### Density of Mo4Te3S5 (Cm) as a function of biaxial strain in the (100) plane

Calculations with UPET 0.3.1 at the PET-OMat-S+D3(BJ) level are used to find the biaxial strain in the (100) plane at which Mo4Te3S5 (Cm) has a density of 6.549 g/cm³ ± 0.010 g/cm³. No runs are provided outside the set -1.5, -1, -0.5 and 0 %.

The search starts at 0 %, which gives 6.437 g/cm³. The current value is too low. Since stretching a crystal usually lowers its density, the next setting is −1 %, which gives 6.528 g/cm³. The value moved toward the target but did not reach it, so −1.5 % is tried next. It gives 6.577 g/cm³. Between −1.5 % and −1 %, which are neighbours in the set of settings, the result crosses 6.549 g/cm³ without coming within the tolerance. Closest: −1 %, 6.528 g/cm³. Estimated position of 6.549 g/cm³ by linear interpolation: about −1.21 %.

Each run is given below, in the sequence in which it was carried out.

| strain (%) | density (g/cm³) |
|---|---|
| 0 | 6.437 |
| −1 | 6.528 |
| −1.5 | 6.577 |